Strain along [110] under uniaxial stress as a means of setting the mean nearest-neighbour distance of Ba4Ti5PbO15 (P4/mmm)

The aim is to find the strain along [110] under uniaxial stress at which Ba4Ti5PbO15 (P4/mmm) has a mean nearest-neighbour distance of 2.156 Å, to within 0.001 Å. Calculations were carried out with PBE in VASP. Results can be obtained at -1.5, -1, -0.5 and 0 %, but not at intermediate or further settings.

The value obtained at 0 %, the starting point, is 2.167 Å. The result up to this point is too high. Given that stretching a crystal usually moves its atoms apart, the setting −1 % is taken next, and it gives 2.160 Å. According to a straight line through the last two values, the target should be met at roughly −1.57 %. The run at −1.5 %, the nearest setting available, gives 2.156 Å. This result is close enough to the target, within the stated tolerance, and the search ends at this point.